Matching a wanted ionisation energy within sheets that contain hafnium: a computational search

We search 11 sheets that contain hafnium for one with an ionisation energy of 5.5 eV (to within 0.1 eV), calculating candidates one by one with LDA in VASP.

We start from the mean nearest-neighbour distance of the candidates, as found in earlier calculations.

| candidate | form | mean nearest-neighbour distance (Å) |
|---|---|---|
| Hf3TeSeS4 | single layer | 2.5559 |
| HfS2 | single layer | 2.5106 |
| Hf2TiSe3S3 | single layer | 2.4906 |
| ZrHfSeS3 | single layer | 2.5335 |
| ZrHfP2I2 | single layer | 2.7012 |
| Hf4Se3S5 | single layer | 2.5368 |
| HfO2 | single layer | 2.0723 |
| HfSe2 | 4 layers | 2.6366 |
| Hf2Se3S | single layer | 2.5825 |
| HfPt2S6 | single layer | 2.3947 |
| HfSnS4 | single layer | 2.5238 |

For sheets that contain hafnium, earlier results suggest that the ionisation energy is mostly lower where the mean nearest-neighbour distance is larger, and the search follows this trend. ZrHfP2I2 comes first, and its ionisation energy is 4.8 eV. The value is too low, and Hf3TeSeS4, having a smaller mean nearest-neighbour distance of 2.5559 Å, is therefore examined. It gives 5.8 eV. Drawing a straight line through the latest two results gives a mean nearest-neighbour distance of about 2.5995 Å. We calculate Hf2Se3S (2.5825 Å) and obtain 5.7 eV. The result is above the target. Next is HfSe2, with a larger mean nearest-neighbour distance of 2.6366 Å, giving 5.5 eV. This crystal is the one we were looking for, and the search ends here after four runs.